**Finding the pressure that gives AlSb (R-3m) a target lattice parameter a**

The aim was a lattice parameter a of 3.22 Å for AlSb (R-3m), to within 0.01 Å, by adjusting the pressure. The calculations used LDA+SOC in VASP 6.6.1. Please keep in mind that only 0, 2, 4 and 6 GPa can be computed. Intermediate settings are not accessible.

At 6 GPa, the calculation gives 3.14 Å.

At this point the result is too low. It is known that pressure usually shortens the lattice parameters, so the search moves to 4 GPa. This gives 3.17 Å.

Linearly, the target would be reached at about 0.7 GPa. The nearest setting available is 0 GPa, and it yields 3.22 Å.

This lies within the tolerance, so the search ends here.